There are 14 candidates, all crystals that contain oxygen. The goal is a minimum direct gap of 5.6 eV, with a tolerance of 0.2 eV. Calculations use PBE+D3(BJ) in VASP, one crystal at a time. All crystal structures come from an earlier relaxation with PBE.

Below, each candidate appears with its known mean atomic mass.

```
candidate            mean atomic mass (u)
Na2HgO2 (I4/mmm)                     55.7
MgSiO3 (C2/c)                        20.1
AlBiO3 (R3c)                         56.8
SiCO4 (C222_1)                       17.3
SiO2 (Cc)                            20.0
RbPH2O4 (P2_1/m)                     22.8
AlPO4 (P3_121)                       20.3
SbPO5 (Cc)                           33.2
SrLi8CdB4O12 (P2/m)                  18.9
LaAgSO (P4/nmm)                      73.7
Li2GeO3 (Cmc2_1)                     22.4
LaAlO3 (I4/mcm)                      42.8
LaAlO3 (R-3c)                        42.8
ZnSnO3 (C2/m)                        46.4
```

The choice is guided by earlier results for crystals that contain oxygen. There, a higher mean atomic mass usually means a smaller minimum direct gap. Candidate one is MgSiO3. Result: 4.6 eV. Too low. SiCO4, with a lower mean atomic mass of 17.3 u, comes next. It yields 6.3 eV. That is too high. The next candidate has a higher mean atomic mass: SiO2, at 20.0 u. It gives 5.6 eV. The result matches 5.6 eV. This crystal is the answer.